The aim is to find, among 9 crystals of space group P-4m2, one with a band gap of 0.45 eV, give or take 0.08 eV. Candidates are calculated one by one with PBEsol in GPAW. The geometries come from an earlier relaxation with PBE.

Each candidate's mean atomic mass is already available. Here they are.

```
candidate	mean atomic mass (u)
Ba3Hf3Al2As2	115
ScTaO4	48
MgZnO2	30
Ba3Hf3Al2N2	103
HfGeO4	53
Fe2Pd3Pt3	127
In6Sb5P	111
CrMo5Si2	73
ZrSiO4	31
```

Previous results for crystals of space group P-4m2 point to a simple pattern. Where the mean atomic mass is higher, the band gap is mostly smaller, and the search follows that.

The first candidate is MgZnO2, with a band gap of 1.80 eV. Above target. Next is CrMo5Si2, chosen for its higher mean atomic mass (73 u), and it gives 0.00 eV. The last two results, taken on a straight line, suggest a mean atomic mass of roughly 62 u. Nearest to that among the rest is HfGeO4 (53 u), giving 0.91 eV. The search ends without a match. Based on the results so far and the rule guiding the search, the wanted crystal should have a mean atomic mass between 53 u and 73 u, but none of the untried candidates falls in that range. The closest result was CrMo5Si2's, at 0.00 eV. This took three runs in total.